**Tuning the mean nearest-neighbour distance of BaSrZr2O6 (P4/mmm) by pressure**

Which pressure gives BaSrZr2O6 (P4/mmm) a mean nearest-neighbour distance of 2.2459 Å, within 0.0010 Å? Runs with PET-OMat-S in UPET 0.3.1 are used to find it. Runs are available only at 0, 1.5, 3, 4.5 and 6 GPa.

The first setting is 0 GPa. It gives 2.2744 Å.
The last result was too high. The next setting was chosen on the side indicated by a known effect. That effect is that pressure usually brings the atoms closer together. With 3 GPa, the value is 2.2598 Å.
A straight line through the last two results meets the target near 5.9 GPa. The run at 6 GPa gives 2.2464 Å.
This value lies close enough to the target of 2.2459 Å. The search is complete.